## Finding the strain along [0001] under uniaxial stress that gives BaAlSiH (P3m1) a chosen phonon-limited electron mobility at 300 K

The phonon-limited electron mobility at 300 K of BaAlSiH (P3m1) is to be brought to 143 cm²/(V s), within 1 cm²/(V s), by a suitable choice of strain along [0001] under uniaxial stress. The calculations use PBEsol in Quantum ESPRESSO. The mobility also draws on other calculations: HSE06 bands from VASP, and GGA electron–phonon couplings from Quantum ESPRESSO. Only the settings -2.4, -1.6, -0.8 and 0 % are available for runs.

Starting at 0 %, the calculation gives 124 cm²/(V s). The search began at the edge of the available settings, where the result came out too low. This leaves one direction open, and the run with -1.6 % gives 137 cm²/(V s). A linear estimate from the last two results places the target near -2.34 %, so the next run is at -2.4 %, the closest setting. It gives 143 cm²/(V s). The result lies within the tolerance, and the search stops here.